The aim here is to find the pressure at which GaB3Sb2As2 (P3m1) attains a lattice parameter a of 3.54 Å, to within 0.01 Å. The answer comes from calculations with PBEsol, run in GPAW. Within this study, a crystal can be computed at 0, 4, 8 and 12 GPa only.

An initial run is made at 0 GPa, and it gives 3.67 Å. It is well established that pressure usually shortens the lattice parameters. As the current result was too high, the setting 4 GPa was the sensible next choice, and it returned 3.62 Å.

A straight line through the previous two results meets the target at approximately 10.4 GPa. Running at the nearest available setting, 12 GPa, gives 3.54 Å. That is close enough to the target of 3.54 Å, so the search stops after three runs.